At which thickness of a film with (001) faces does the ionisation energy of Mg2ZnO3 (Immm) reach 3.968 eV, within 0.020 eV? PBEsol calculations in VASP 6.6.1 answer this. Structural relaxation preceded these calculations and used PBE. Calculations are available only at the following settings: 4.5, 9.1, 13.6 and 18.1 Å.

A first run is made at 9.1 Å. It gives 4.437 eV.

A second run is needed to find the direction, since the value is too high. At 18.1 Å it gives 4.444 eV.

The last step led away from the target. At 4.5 Å, on the other side, the value is 3.964 eV.

With this value inside the tolerance, the search is complete after three runs.

The complete sequence of runs is summarised below.

```
thickness (Å)  ionisation energy (eV)
9.1                             4.437
18.1                            4.444
4.5                             3.964
```